At what strain along [1-100] under uniaxial stress does the volume per atom of MgCd4Te5 (R3m) reach 34.96 Å³, within 0.01 Å³? Calculations with PET-MAD-S 1.6 in UPET are used to answer this. The settings open to calculation are restricted to 0, +0.75, +1.5 and +2.25 %.

At 0 %, the starting point, the result is 34.89 Å³.

The last value was too low, and stretching a crystal usually gives it more volume. Accordingly, +0.75 % is tried next and yields 34.96 Å³.

The result meets the target within the tolerance, and the search stops here, after two runs.